Biaxial strain in the (001) plane as a route to a target strain normal to the plane in ZrHfO4 (P-4m2)

For ZrHfO4 (P-4m2), the aim is a strain normal to the plane of 0.314 %, within 0.070 %, and the biaxial strain in the (001) plane needed for it is sought through calculations with PBE in CP2K. Runs could be performed at -1.6, -0.8, +0.8 and +1.6 % and at no other settings.

To begin with, a run at +0.8 % gives -0.295 %. Here the value was too low, and a crystal that is stretched in a plane usually gets thinner across it. The next setting chosen on that basis was -1.6 %, giving 0.749 %. On a straight line through the two latest results, the target falls at about -0.60 %, and the run at -0.8 %, the nearest available setting, gives 0.360 %. That result is within the tolerance, and no further runs were needed.